For Ga3AlAs4 (Pmm2) I looked for the biaxial strain in the (100) plane that gives a density of 4.77 g/cm³, accepting a deviation of up to 0.01 g/cm³. The calculations were done with PET-OMAD-S in UPET. I can run the calculation at -2, -1, 0, +1 and +2 % and at no other setting.

A first calculation at 0 % yields 4.88 g/cm³. It is known that stretching a crystal usually lowers its density. The value I have is too high, so I stepped to +1 % on the appropriate side and obtained 4.81 g/cm³. The straight line through the last two results meets the target at about +1.6 %. At +2 %, the closest setting, the result is 4.74 g/cm³. Conclusion: no available setting gives 4.77 g/cm³ within tolerance. The results for +1 % and +2 %, which sit next to each other, fall on either side of it. +2 % comes closest with 4.74 g/cm³. Interpolating linearly between the two, I expect the target at about +1.6 %.

All runs from the steps above appear below in chronological order.

```
strain (%)  density (g/cm³)
0                      4.88
1                      4.81
2                      4.74
```